The question addressed here is which share of Te replaced by Se yields a lattice parameter a of 3.729 Å for ZrTe (NiAs type), within 0.010 Å. It is answered by r2SCAN calculations in the unnamed code. The settings accessible to the calculations are restricted to 0, 33.3, 50, 83.3 and 100 %.

The first calculation, at 33.3 %, gives 3.703 Å. As the value is too low and one run gives no indication of the direction to take, the calculation is repeated at 50 %, yielding 3.655 Å.

The previous step went in the wrong direction, so the next calculation is performed at 0 %, on the other side, and gives 3.758 Å. Neither 0 % nor 33.3 % gives a result within the tolerance of the target, although these neighbouring settings bracket 3.729 Å. The closest result is that of 33.3 %, 3.703 Å. By linear interpolation, the target would be reached at about 18 %.